**Biaxial strain in the (10-10) plane as a route to a target band gap in K2CaC2O6 (R-3m)**

This search looks for the biaxial strain in the (10-10) plane at which the band gap of K2CaC2O6 (R-3m) equals 7.43 eV, to within 0.01 eV. All runs are done with PBE0@PBE in GPAW. Before these calculations, the structures had been relaxed with PBEsol. Only -3, -2, -1 and 0 % are possible as settings for the runs.

The search starts at 0 %. The result is 7.30 eV.

The first run used a setting at one end of the range, and its result was too low. Only settings on one side of it remain. The next run uses -1 % and gives 7.33 eV.

The direction was right, but the step was too short. Going further to -3 % gives 7.43 eV.

This is within the tolerance. The search is complete.